Finding the biaxial strain in the (0001) plane that gives Se (P3_121) a target minimum direct gap

At which biaxial strain in the (0001) plane does the minimum direct gap of Se (P3_121) reach 0.412 eV, within 0.030 eV? Answered by PBE+D3(BJ) calculations in VASP. Only -3, -1.5, 0, +1.5 and +3 % are available as settings.

At 0 % the result is 0.504 eV.

Too high, and the direction is not yet known, so a second run at +1.5 %: 0.655 eV.

The last two points, joined by a straight line, give about -0.9 %. Closest available is -1.5 %, giving 0.350 eV.

Between -1.5 % and 0 % the result crosses the target of 0.412 eV, but both miss the tolerance, and there is no setting between them. Best result: 0.350 eV, for -1.5 %. A straight line between the two reaches the target near -0.9 %.